### Finding the strain along [100] under uniaxial stress that gives Si3Ge3Sn2 (Cm) its wanted volume per atom

For Si3Ge3Sn2 (Cm), we search for the strain along [100] under uniaxial stress that yields a volume per atom of 25.25 Å³ within 0.01 Å³, running PBE calculations in GPAW. Only the settings -0.5, 0, +0.5 and +1 % enter the calculations, so the answer must come from among them.

The first run, at +1 %, gives 25.50 Å³. The current result is too high, and stretching a crystal usually gives it more volume. The next run therefore uses +0.5 % and yields 25.42 Å³. The linear estimate from the last two runs points to about -0.56 %. We run the nearest available setting, -0.5 %, and obtain 25.26 Å³. This is within the tolerance of the target value, so the search ends.